**Target maximum zone-centre phonon frequency without LO shift for HgCdSe2 (P3m1): scan of biaxial strain in the (11-20) plane**

The maximum zone-centre phonon frequency without LO shift of HgCdSe2 (P3m1) is to reach 192.1 cm⁻¹ within 0.6 cm⁻¹. The biaxial strain in the (11-20) plane needed is found by calculations with PET-MAD-S 1.6 in UPET 0.3.1. Only the settings -4.5, -3, -1.5 and 0 % are available for runs.

Starting at -1.5 %, the result is 183.7 cm⁻¹. The result is too low, but a single run does not give the direction. At -3 %: 187.4 cm⁻¹. A straight line through the last two runs reaches the target at about -4.9 %. The nearest available setting, -4.5 %, gives 191.9 cm⁻¹. That matches 192.1 cm⁻¹ within tolerance, and the search stops here, after three runs.